Aim: find the biaxial strain in the (100) plane at which WMoS4 (C2/m) has a mean nearest-neighbour distance of 2.4056 Å (tolerance 0.0006 Å). Method: PBE+D3(BJ), run in VASP 6.6.1. We are restricted to -1, -0.5, 0, +0.5 and +1 %. Any other setting cannot be run.

First run at -0.5 %: 2.3985 Å. The result is too low, and stretching a crystal usually moves its atoms apart. Moved to 0 % accordingly, which gives 2.4015 Å. Drawing a straight line through the last two points puts the target near +0.68 %. The closest setting on offer is +0.5 %. Result: 2.4045 Å. Still short of the target after the last step, so further in the same direction, to +1 %. Result: 2.4077 Å. The target of 2.4056 Å lies between the results of the neighbouring settings +0.5 % and +1 %. Both fall outside tolerance, so the search stops here. +0.5 % is the nearer, at 2.4045 Å. A straight line between them meets the target at roughly +0.67 %.

Each of the runs above appears in the following table, in chronological order.

| strain (%) | mean nearest-neighbour distance (Å) |
|---|---|
| -0.5 | 2.3985 |
| 0 | 2.4015 |
| 0.5 | 2.4045 |
| 1 | 2.4077 |